### Screening crystals that contain cobalt for a target mean nearest-neighbour distance

14 crystals that contain cobalt are candidates. Goal: mean nearest-neighbour distance 2.506 Å within 0.006 Å. The mean nearest-neighbour distance of each is computed in turn with EAM in LAMMPS. The mean atomic mass of each candidate is already known:

```
candidate     structure  mean atomic mass (u)
Fe7Co              C2/m                 56.23
Co10Ag3Pd            Pm                 72.81
Fe2Co3Ni           Pmm2                 57.86
FeCo3Ni3Pd        P-4m2                 64.39
Ti4CoNiCu2       P2_1/m                 54.52
Co3Ni3Pd4            Cm                 77.86
CoNi5Pt2           Immm                 92.82
FeCoNi9Pt          P3m1                 69.84
TaCo          CsCl type                119.94
Fe2CoNi2Pt3        Fmm2                109.16
Co3Au        Cu3Au type                 93.44
FeCoPt2           I-4m2                126.23
Co2CuAg            P2/m                 72.32
Fe2Co2Ni3Pt        Pmm2                 75.09
```

Earlier results for crystals that contain cobalt show that those with a higher mean atomic mass mostly have a larger mean nearest-neighbour distance. This guides the choice of candidates.

First candidate: Co3Ni3Pd4. Its mean nearest-neighbour distance is 2.538 Å.

Above target. FeCo3Ni3Pd, whose mean atomic mass is lower at 64.39 u, gives 2.511 Å.

This is the crystal that was sought. The search ends.